The task is to tune the pressure for LaAlO3 (R-3c) until its lattice parameter c is 13.0329 Å, give or take 0.0080 Å. Each run is a PET-MAD-S 1.6 calculation in UPET 0.3.1. The available settings are 0, 2, 4 and 8 GPa. No other values can be run.

Starting at 0 GPa gives 13.0796 Å. The current result is too high. We know that pressure usually shortens the lattice parameters. So we move to 2 GPa. The result there is 13.0358 Å. The result lies within the tolerance, so the search is over.